For ZnCuSe2 (R3m), we look for the biaxial strain in the (0001) plane that brings the in-plane stress to −2.264 GPa, allowing a deviation of 0.200 GPa, and we do so by running PBE calculations in VASP 6.6.1. The calculations, however, can be carried out only at -2, -1, +1 and +2 %, so any answer has to come from among these settings.

The first run, at −1 %, gives −1.069 GPa. To correct a value that is too high, we use the fact that more stretching needs more tensile stress. It points to −2 % as the next setting, for which we find −2.159 GPa. The result therefore lies close enough to the target of −2.264 GPa, and we stop after two runs.